Goal: find among 10 crystals that contain rhodium one with a maximum instantaneous d-shell moment of 1.645 μB within 0.020 μB. Candidates are calculated one after another using PBEsol+DMFT in w2dynamics. Geometry relaxation was done separately, using r2SCAN. The DMFT results are for the paramagnetic state at 600 K. Table of maximum lasting d-shell moments, one per candidate, from earlier calculations:

```
candidate     structure  max. lasting moment of a d shell (μB)
Pt3Rh            P4/mmm                                    0.3
Co6NiRh            Pmm2                                    0.9
GaRh          CsCl type                                    0.1
HfRhSb     half-Heusler                                    0.0
PtRh             P4/mmm                                    0.2
LiScRhSb          F-43m                                    0.0
NbRh             P4/mmm                                    0.1
Ni2Rh7            P-31m                                    0.2
VRh           CsCl type                                    1.2
AlGaRh2           P-3m1                                    0.1
```

Among crystals that contain rhodium, a larger maximum lasting d-shell moment mostly goes with a larger maximum instantaneous d-shell moment. This is known from earlier results. The search uses it to pick candidates.

1. Candidate 1 is Pt3Rh. The calculated maximum instantaneous d-shell moment is 1.295 μB.
2. The value is too low, so the search moves to a larger maximum lasting d-shell moment. Co6NiRh has 0.9 μB, and its result is 1.648 μB.

This crystal fits. The search is complete after two runs.